Search over thickness of a film with (110) faces for a target mean nearest-neighbour distance in BaS (rock salt)

Calculations with LDA in GPAW serve to locate the thickness of a film with (110) faces at which BaS (rock salt) reaches a mean nearest-neighbour distance of 2.91 Å, within 0.01 Å. Runs are possible at 4.4, 8.9, 13.3 and 17.8 Å only, so the answer has to be one of these settings.

A first run is made at 8.9 Å and gives 2.99 Å. A second run at 17.8 Å is needed, because the value is too high and one point alone does not show the direction. It gives 3.06 Å. Moving the wrong way, the value drifted from the target, so the search turns to 4.4 Å, which gives 2.91 Å. This is within the tolerance, and the search ends after three runs.